At which biaxial strain in the (0001) plane does the volume per atom of Al3GaO6 (R-3) reach 9.734 Å³, within 0.030 Å³? We answer this with calculations using PBEsol in VASP 6.6.1. Settings in between cannot be run. The allowed settings are -2, -1, 0, +1 and +2 %.

At 0 %, the first run gives 9.434 Å³.

So far the result is too low. Since stretching a crystal usually gives it more volume, we move to +1 %. The result is 9.575 Å³.

A straight line through the last two runs reaches the target at about +2.1 %. The nearest available setting is +2 %. It gives 9.718 Å³.

The result agrees with 9.734 Å³ within the tolerance. The search ends after three runs.